Which of these 15 crystals of space group P3m1 that contain arsenic has a density of states near the Fermi level of 0.755 states/eV per atom, within 0.030 states/eV per atom? We find out by calculating one candidate after another with PBE in GPAW.

Earlier calculations give the volume per atom for each candidate, as follows.

```
candidate,volume per atom (Å³)
TiInAs2,27.04
AlIn2Sb2As,31.80
CoPtAsI,19.69
CdHgAsCl,31.50
HfTa3As2C2,14.88
TaNbAsP,16.79
InBSbAs,23.52
In2BAs3,24.16
GaIn2SbAs2,29.61
Ga2In2BiAs3,28.95
GaInSbAs,29.69
AlCo2Ag2As,15.41
AlInBiAs,30.99
Ga2InBiAs2,28.83
CaAl2GaAs,22.43
```

In earlier results for crystals of space group P3m1 that contain arsenic, volume per atom and density of states near the Fermi level mostly move in opposite directions: a larger volume per atom, a lower density of states near the Fermi level. That tells us where to look. Starting with GaIn2SbAs2, we get a density of states near the Fermi level of 0.074 states/eV per atom. Since that is too low, we pick a crystal with a smaller volume per atom, namely AlCo2Ag2As at 15.41 Å³. It gives 0.737 states/eV per atom. That matches the target of 0.755 states/eV per atom, so this crystal is the one, found after two runs.